## Which of the crystals of two elements has the density I need

This page records a search among 11 crystals of two elements for a density of 3.6 g/cm³ (tolerance 0.2 g/cm³). Calculations were done one by one with PBE+D3(BJ) in VASP. For each candidate the mean atomic mass is already known and given here.

```
candidate,mean atomic mass (u)
TmS (rock salt),100.5
BP (zinc blende),20.9
BeF (R-3m),14.0
Si2Br3 (P-3m1),59.2
InSb (R-3m),118.3
C4F (Im-3m),13.4
ZrB2 (P6/mmm),37.6
PF2 (cubic Laves),23.0
InSb (zinc blende),118.3
CdTe (zinc blende),120.0
TiC12 (P6/mmm),14.8
```

For crystals of two elements, earlier results point to a pattern: a higher mean atomic mass usually comes with a higher density. That is what I went by here. First candidate: C4F, with 2.3 g/cm³. Below the target, so I went to a higher mean atomic mass. ZrB2 (37.6 u) gives 6.2 g/cm³. Linear estimate: mean atomic mass of about 21.5 u. Nearest candidate left: BP (20.9 u), result 3.0 g/cm³. The linear estimate from the last two points gives a mean atomic mass of about 24.0 u. Of the remaining crystals, PF2 comes closest at 23.0 u, with 3.5 g/cm³. This crystal fits the target within the tolerance, and I stopped the search after four runs.